# Share of O replaced by S needed for a given density in WMoO4 (Cmmm)

Which share of O replaced by S gives WMoO4 (Cmmm) a density of 6.8 g/cm³, within 0.1 g/cm³? Runs with PBEsol in VASP settle it. Calculations can be done at 0, 25, 50, 75 and 100 % and at no other setting.

At 50 % the result is 7.4 g/cm³. That is too high, and one run does not show which way to go. A second run at 25 % gives 8.0 g/cm³.

A straight line through the two latest runs points to about 75 %. The run at 75 %, closest to it, gives 6.8 g/cm³. This is within the tolerance of the target, so the search ends.